The elastic constant C33 of crystals that contain sodium: locating a target value

The task is to find, among 8 crystals that contain sodium, a crystal whose elastic constant C33 is 67.86 GPa. A deviation of 3.00 GPa is allowed. The calculations use PBE in GPAW 26.7.0, one crystal after another.

The table lists the volume per atom for each candidate. These values come from earlier calculations.

```
candidate	volume per atom (Å³)
Na3Li3Bi2 (P3m1)	26.459
Na3Li3P2 (P3m1)	19.483
NaCuF2 (P4/mmm)	12.439
KNaTa2O6 (P4/mmm)	12.852
NaNbS2 (P6_3/mmc)	18.030
Na3Li3As2 (P3m1)	21.099
NaNbSe2 (P6_3/mmc)	20.669
Na3Li3Sb2 (P3m1)	24.858
```

What do earlier results tell us? For crystals that contain sodium, the elastic constant C33 is mostly lower when the volume per atom is larger. We pick candidates with this in mind.

1. Start with Na3Li3Sb2. Its elastic constant C33 is 54.77 GPa.
2. We are too low. A crystal with a smaller volume per atom should help. Na3Li3As2 has 21.099 Å³ and gives 66.37 GPa.

This matches the target of 67.86 GPa, so this crystal is the answer.